Problem: at which pressure does the mean nearest-neighbour distance of Zn3Al2Pd3 (Pmm2) reach 2.6363 Å, within 0.0030 Å? We answer this with calculations using PET-OMat-S in UPET 0.3.1. The calculations are limited to the settings 0, 3, 6, 9 and 12 GPa.

At 0 GPa, the calculation gives 2.6682 Å. We have a value that is too high. It is known that pressure usually brings the atoms closer together. That points the search toward 3 GPa. With 3 GPa we obtain 2.6522 Å.

A straight line through the last two runs reaches the target at about 6.0 GPa. The nearest available setting is 6 GPa. It gives 2.6373 Å. This lies within the tolerance, so we are done.